Let us find the biaxial strain in the (10-10) plane at which Ti (P6/mmm) reaches a density of 4.219 g/cm³, to within 0.008 g/cm³. We try settings one at a time, calculating each with tblite at the GFN1-xTB level. The available settings are limited to 0, +1, +2 and +3 %.

The first run, at 0 %, gives 4.371 g/cm³.

The value so far is too high. Since stretching a crystal usually lowers its density, the next setting should be +1 %. It gives 4.322 g/cm³.

From the last two results, a straight line suggests about +3.1 %. So we try +3 %, the nearest available setting. The result is 4.221 g/cm³.

That is within the tolerance of the target, so no further runs are needed.